A search of crystals of space group P-3m1 for a specified volume per atom

We screen 11 crystals of space group P-3m1 for a volume per atom of 23.9 Å³, allowing 0.8 Å³, with sequential PBE calculations in VASP. The following table gives the known mean atomic mass of each candidate.

```
candidate,mean atomic mass (u)
Ge2SnSe3,83
Si4Sn,46
ZnBe2Te2O,59
Ti2Se3,67
MgO,20
Mg2CdS3,43
Cd2Te3,122
Li2AlO2,15
LuSiN2,58
Mg2HfC2,50
Bi3Te2,176
```

Among crystals of space group P-3m1, earlier results indicate that the mean atomic mass and the volume per atom mostly rise together, with a higher mean atomic mass pointing to a larger volume per atom. This guides the search. The first candidate is Cd2Te3, whose volume per atom comes out at 29.8 Å³. To bring the value down, we move to Ge2SnSe3, which has a lower mean atomic mass (83 u). Its result is 24.3 Å³. The value matches the target of 23.9 Å³ within the tolerance, so this crystal ends the search after two runs.